The in-plane stress of Si3GeO8 (C2) should reach 1.2 GPa, within 0.1 GPa. The biaxial strain in the (001) plane needed for this is found from PET-OMAD-S calculations in UPET. Calculations are available only at the following settings: -2.4, -1.2, +1.2 and +2.4 %.

The run at -1.2 % comes first and gives -0.6 GPa.

The result is too low, and because more stretching needs more tensile stress, the next setting is +2.4 %. It yields 1.1 GPa. This is within the tolerance, which ends the search after two runs.